# Selecting from crystals of space group Cm for a required minimum optical phonon frequency

We look for a crystal with a minimum optical phonon frequency of 81 cm⁻¹, give or take 5 cm⁻¹, among 9 crystals of space group Cm. Each candidate is calculated in turn with PET-OMat-S in UPET. From earlier calculations, the bulk modulus of each candidate is already known. The values are listed below.

| candidate | bulk modulus (GPa) |
|---|---|
| Cr2WMoN4 | 311.25 |
| W2MoSi5Ge | 202.33 |
| Hf2NbVN4 | 233.42 |
| Si4SnC5 | 184.38 |
| SiC11 | 352.42 |
| NbBiSe4 | 14.29 |
| GaCuHg2Se3S | 51.44 |
| Si7Ge4Sn | 71.60 |
| Ni5Pd3Si8 | 153.59 |

Earlier results for crystals of space group Cm show that those with a higher bulk modulus mostly also have a higher minimum optical phonon frequency. We used this to guide the choice of candidates.

We start with GaCuHg2Se3S, which gives 31 cm⁻¹.

Too low, so we move to a higher bulk modulus. The candidate Ni5Pd3Si8 has 153.59 GPa and gives 95 cm⁻¹.

To bring the value down, we take Si7Ge4Sn, which has a lower bulk modulus (71.60 GPa). This gives 61 cm⁻¹.

The search is stopped at this point. Taken together, the results and the search rule place the bulk modulus of the wanted crystal between 71.60 GPa and 153.59 GPa, with 81 cm⁻¹ as the aim. No untried candidate has a bulk modulus inside that interval. The nearest value we obtained was 95 cm⁻¹, for Ni5Pd3Si8.